The search looks among 14 crystals that contain tin for one with a maximum zone-centre phonon frequency without LO shift of 872.89 cm⁻¹, within 30.00 cm⁻¹. Each candidate is calculated in turn with r2SCAN in VASP. The bulk modulus of every candidate is known from earlier calculations. It is listed in the following table.

| candidate | bulk modulus (GPa) |
|---|---|
| PtSnO4 (P2/m) | 209 |
| SnSiO4 (Cmmm) | 260 |
| InNiSn (half-Heusler) | 96 |
| Sr3SnO (Pm-3m) | 49 |
| GeSn3O8 (Cmmm) | 226 |
| BeSnP2 (I-42d) | 79 |
| Ca3SnO (Pm-3m) | 61 |
| SnS2 (Fd-3m) | 46 |
| Si3SnO8 (Pmmm) | 278 |
| Si5Sn3 (P-43m) | 71 |
| ZrFe2Sn (Heusler) | 187 |
| Si7Sn (Amm2) | 86 |
| HfNiSn (half-Heusler) | 139 |
| Ge3Sn (P-4m2) | 60 |

Among crystals that contain tin, a higher bulk modulus mostly goes with a higher maximum zone-centre phonon frequency without LO shift, according to earlier results. The search made use of this.

Sr3SnO is calculated first. Its maximum zone-centre phonon frequency without LO shift comes out as 253.26 cm⁻¹.

This lies below the target. A higher bulk modulus is needed. GeSn3O8 has 226 GPa and gives 788.81 cm⁻¹.

A straight line through the two latest results points to a bulk modulus near 254 GPa. SnSiO4 has a bulk modulus of 260 GPa, the closest among those left. The result is 859.24 cm⁻¹.

This is the crystal that was looked for. No further crystals were checked.